Our aim is a density of 6.26 g/cm³ for InGe2SbTe5 (P-3m1), within 0.01 g/cm³, by choosing the biaxial strain in the (0001) plane. We find the right setting through rev-vdW-DF2 calculations done with Quantum ESPRESSO. Only the following settings can be computed: 0, +0.8, +1.6 and +2.4 %.

We start with +2.4 % and obtain 6.17 g/cm³. The result is too low. Physics helps with the next choice here: stretching a crystal usually lowers its density. Following this, we move to +1.6 %, which gives 6.21 g/cm³.

Fitting a straight line to the last two points, we expect the target at roughly +0.60 %. The closest available choice, +0.8 %, yields 6.26 g/cm³. This is within the tolerance, so the search ends here.